**Screening crystals that contain gadolinium by transverse speed of sound**

The task: find one of 14 crystals that contain gadolinium whose transverse speed of sound is 2.148 km/s, within 0.040 km/s. We calculate candidates one by one with PET-OMat-S in UPET 0.3.1. Here is the mean nearest-neighbour distance of each candidate, as known from earlier calculations.

| candidate | structure | mean nearest-neighbour distance (Å) |
|---|---|---|
| GdCrGe3 | P6_3/mmc | 2.6052 |
| GdAgPb | P6_3/mmc | 3.0230 |
| Gd2O3 | P-4m2 | 2.3154 |
| GdYPt2Sn2 | R3m | 2.8789 |
| Gd2SiGe | Amm2 | 2.8089 |
| GdZn | CsCl type | 3.1266 |
| GdNiSb | half-Heusler | 2.7735 |
| GdYGe2 | Amm2 | 2.8504 |
| GdMgCo4 | F-43m | 2.6200 |
| LiGd2ZnIn2 | P-6m2 | 2.9624 |
| GdYP2 | R-3m | 2.8500 |
| GdYPt2Sb2 | R3m | 2.8632 |
| NaGdInHg | P4/nmm | 3.2159 |
| GdY | R-3m | 3.5824 |

We draw on earlier results for crystals that contain gadolinium. In these, a larger mean nearest-neighbour distance mostly means a lower transverse speed of sound. That steers the choice. GdAgPb goes first. It gives 1.687 km/s. This is too low. So we pick a crystal with a smaller mean nearest-neighbour distance: GdNiSb, with 2.7735 Å. It gives 2.526 km/s. A straight line through the last two results puts the target at a mean nearest-neighbour distance of about 2.8859 Å. GdYPt2Sn2 comes nearest among those left, with 2.8789 Å. It gives 1.348 km/s. We draw a straight line through the last two points. It predicts the target near a mean nearest-neighbour distance of 2.8073 Å. The closest remaining candidate is Gd2SiGe (2.8089 Å). Its result is 2.281 km/s. Above the target. Next comes GdYPt2Sb2, with a larger mean nearest-neighbour distance of 2.8632 Å. It gives 2.165 km/s. This is within the tolerance of the target, and the search stops after five runs.